We look for the strain along [100] under uniaxial stress at which Zr2VRu3Si3 (Amm2) has a volume per atom of 15.274 Å³. A deviation of up to 0.009 Å³ is accepted. The calculations use PET-OMat-S in UPET. We can run calculations at the following settings only: -4.5, -3, -1.5 and 0 %.

The first run is at -3 %. It gives 15.141 Å³.

The current value is too low. From physics, stretching a crystal usually gives it more volume. The search therefore moves to -1.5 %. This run gives 15.203 Å³.

The last two runs define a straight line. That line meets the target at about +0.2 %. The next run is at the nearest available setting, 0 %, and gives 15.273 Å³.

This is within the tolerance of the target. The search stops here.